At which pressure does the volume per atom of TiRe2WTe8 (Pm) come to 23.46 Å³, within 0.03 Å³? We answer this with PBE+D3(BJ) runs in VASP. We can run the calculations only at 0, 0.5, 1 and 1.5 GPa.

We begin with 0 GPa, which yields 24.13 Å³. So far the value is too high, and pressure lowers the volume per atom. This points to 0.5 GPa as the next setting. It gives 23.88 Å³. Drawing a straight line through the last two points puts the target near 1.34 GPa. At 1.5 GPa, the nearest option, we obtain 23.46 Å³. That lies close enough to 23.46 Å³, and the search ends after three runs.